We search 12 crystals of space group Pnnm for a density of 4.106 g/cm³, within 0.400 g/cm³, and calculate the density for one candidate at a time with PET-OMAD-S in UPET 0.3.1.

For every candidate, the mean atomic mass is already known. The table shows these values.

<table>
<tr><th>candidate</th><th>mean atomic mass (u)</th></tr>
<tr><td>FeSb2</td><td>100</td></tr>
<tr><td>W2C</td><td>127</td></tr>
<tr><td>MgCl2</td><td>32</td></tr>
<tr><td>SrCl2</td><td>53</td></tr>
<tr><td>OsSb2</td><td>145</td></tr>
<tr><td>NbMoN2</td><td>54</td></tr>
<tr><td>RuS2</td><td>55</td></tr>
<tr><td>CdCl2</td><td>61</td></tr>
<tr><td>CaF2</td><td>26</td></tr>
<tr><td>ZnCl2</td><td>45</td></tr>
<tr><td>CaCl2</td><td>37</td></tr>
<tr><td>AlH3</td><td>8</td></tr>
</table>

Earlier results show a trend for crystals of space group Pnnm. When their mean atomic mass is higher, their density is mostly higher as well, so I let this guide the choice. The search opens with NbMoN2, which gives 8.807 g/cm³. With the result above the target, we turn to a lower mean atomic mass. The candidate CaF2 has a mean atomic mass of 26 u and gives 2.760 g/cm³. From a linear estimate based on the last two results, we expect the target near a mean atomic mass of 32 u. The nearest remaining candidate is MgCl2, at 32 u, which yields 2.464 g/cm³. The rule of thumb fails for MgCl2, whose result lies further from the target. Clearly the mean atomic mass does not tell the whole story, and the search goes on. With the result below the target, we turn to a higher mean atomic mass. The candidate ZnCl2 has a mean atomic mass of 45 u and gives 3.707 g/cm³. The result falls within the tolerance, so this is the crystal the search is after.